The aim is to find the share of S replaced by Te that brings the density of WSeS (Pm) to 9.4 g/cm³ with a tolerance of 0.1 g/cm³. Calculations are carried out at the rev-vdW-DF2 level in VASP 6.6.1. The search is restricted to the discrete settings 0, 25, 50, 75 and 100 %.

The search begins at 25 %, where the value is 8.7 g/cm³.
This falls short of the target, and a single run does not indicate the direction of change, so a second run is performed at 0 %, giving 8.5 g/cm³.
As the last step went the wrong way, a run on the other side, at 75 %, is made. This yields 9.1 g/cm³.
Moving further in the same direction, to 100 %, is required, as the last step did not go far enough. The result is 9.4 g/cm³.
The result agrees with 9.4 g/cm³ to within the tolerance, so the search ends here, after four runs in total.